Runs with HSE06@PBE in GPAW determine at which biaxial strain in the (001) plane the band gap of KLaSn2O6 (P4/mmm) comes to 3.010 eV, within 0.030 eV. All calculations used structures relaxed earlier with r2SCAN. No settings other than 0, +1, +2 and +3 % are available for runs.

The first run, at 0 %, gives 3.161 eV. Run one, at the limit of the range, gave too high a value, which leaves the settings on one side. Of these, +2 % is next and yields 2.821 eV.

A linear estimate through the last two results gives about +0.9 %. Nearest available is +1 %: 2.991 eV. The result is within the tolerance, and the search stops.